Using WC in Quantum ESPRESSO, we searched for the biaxial strain in its plane at which the ionisation energy of BiSbI6 (single layer) came to 6.21 eV, within 0.01 eV. The crystal structures used here had been relaxed beforehand with PBEsol. The only settings at which runs could be carried out were -0.8, 0, +0.8 and +1.6 %.

A first run was made at +1.6 %. It gave 6.24 eV. With the first result too high at the outermost setting, only one direction was left to search. I then ran +0.8 %, and it gave 6.21 eV. This was within the tolerance of the target, so the search ended.